Which of 11 films that contain tellurium reaches an ionisation energy of 5.405 eV within 0.040 eV? I address this with PBEsol calculations in GPAW, one candidate after another. Earlier calculations give the band gap for each candidate, as summarised below.

```
candidate	crystal structure	film	band gap (eV)
InAuTe2(11-20)	R3m	6.8 Å	0.236
CdHg2Te2Se(010)	–	14 Å, Se at the surface	0.406
ZnCdTe2(11-20)	R3m	4.4 Å	2.157
GeTe2O6(010)	P2_1/c	13.8 Å	2.530
HgTe(10-10)	wurtzite	12.0 Å	0.421
Pb2TeSe(010)	–	8 Å, Se at the surface	0.445
Hg2TeSe(11-20)	R3m	11.2 Å	0.348
LiSbTe2(10-10)	P-3m1	7.4 Å	0.928
CdHgTeS(11-20)	–	8 Å, Te at the surface	1.430
Mg4TeSeS2(11-20)	P3m1	6.3 Å	2.574
Cs2RbIn3Te6(101)	–	8 Å, Cs at the surface	1.311
```

Earlier results for films that contain tellurium show that those with a larger band gap mostly have a higher ionisation energy. I use this trend to guide the choice of the next candidate.

I start with Pb2TeSe(010), whose ionisation energy comes out as 4.828 eV. Too low. A crystal with a larger band gap comes next, namely CdHgTeS(11-20) at 1.430 eV, which gives 5.434 eV. I therefore take this crystal as the one I was looking for, since its result meets the target within the tolerance. In total I made two runs.